# Log: screening crystals that contain aluminium by cohesive energy

Question for this entry: which of the 8 crystals that contain aluminium reaches a cohesive energy of 3.24 eV/atom (within 0.09 eV/atom)? Each candidate gets its own Hartree-Fock calculation in VASP. Geometries: relaxed earlier with r2SCAN, then kept fixed for these calculations.

The table below gives the mean atomic mass of each candidate, which I already had.

| candidate | structure | mean atomic mass (u) |
|---|---|---|
| AlN | NiAs type | 20.5 |
| LiAlO2 | R-3m | 16.5 |
| ZnAlSbSe | R3m | 73.3 |
| Al3InP4 | Pmm2 | 40.0 |
| Al3InAs4 | Amm2 | 61.9 |
| Al2In2SbAs3 | Amm2 | 78.8 |
| Al2O3 | Cmc2_1 | 20.4 |
| AlSb | wurtzite | 74.4 |

Earlier results for crystals that contain aluminium show that those with a higher mean atomic mass mostly have a lower cohesive energy. I use this to choose the next candidate.

1. First run: Al2In2SbAs3, with a cohesive energy of 1.79 eV/atom.
2. The result is below the target, so I picked Al3InP4, with a lower mean atomic mass of 40.0 u. Result: 2.44 eV/atom.
3. Below target. Next candidate: Al2O3, mean atomic mass 20.4 u, which is lower. It gives 4.61 eV/atom.
4. Too high. I moved to AlN, whose mean atomic mass is higher (20.5 u), and got 3.35 eV/atom.

I am closing this search without a match. Going by the results so far and the rule I used to pick candidates, the crystal I want should have a mean atomic mass between 20.5 u and 40.0 u, but none of the untried candidates falls in that range. The closest I got, after four runs, was 3.35 eV/atom, for AlN.